For SnPb2Te2Se (Imm2), which biaxial strain in the (010) plane gives a volume per atom of 33.338 Å³, within 0.100 Å³? I find out by running r2SCAN calculations in VASP. I can only run the calculations at -1.6, -0.8, 0, +0.8 and +1.6 %, so the answer must be picked from these settings.

At -1.6 %, the first result is 31.478 Å³. The current result is too low. I use the fact that stretching a crystal usually gives it more volume to choose the side, and run -0.8 %. The result is 31.951 Å³. I fit a straight line to the last two runs and read off about +1.55 %. The run at +1.6 %, the nearest available setting, gives 33.407 Å³. The result lies within the tolerance, so I am done after three runs.